Among 13 crystals of three elements, the aim was to find one with a mean nearest-neighbour distance of 1.988 Å, within 0.030 Å. Each candidate was calculated separately with PBE in ABINIT. The following table lists the candidates with their mean atomic mass, which did not need to be calculated.

| candidate | structure | mean atomic mass (u) |
|---|---|---|
| GaInO3 | R32 | 47 |
| Sc3InN4 | Pmmm | 38 |
| V2W3N5 | P-6m2 | 72 |
| ZnCdTe2 | P-4m2 | 108 |
| KTaS3 | cubic perovskite | 63 |
| YAgO2 | R-3m | 57 |
| GaBP2 | P-4m2 | 36 |
| TaCo2Ir | P4/mmm | 123 |
| ZnCdTe2 | R3m | 108 |
| ScTi2B6 | R-3m | 23 |
| GaInP2 | P-4m2 | 62 |
| GaIn2As3 | I-4m2 | 87 |
| CsCaCl3 | cubic perovskite | 56 |

Earlier results for crystals of three elements showed that those with a higher mean atomic mass mostly had a larger mean nearest-neighbour distance, and this was used to guide the choice of candidates.

I started with YAgO2, which gave 2.377 Å. The value was too high. The next candidate therefore had a lower mean atomic mass: ScTi2B6, with 23 u, which gave 1.981 Å. This crystal was therefore the one sought, found after two runs.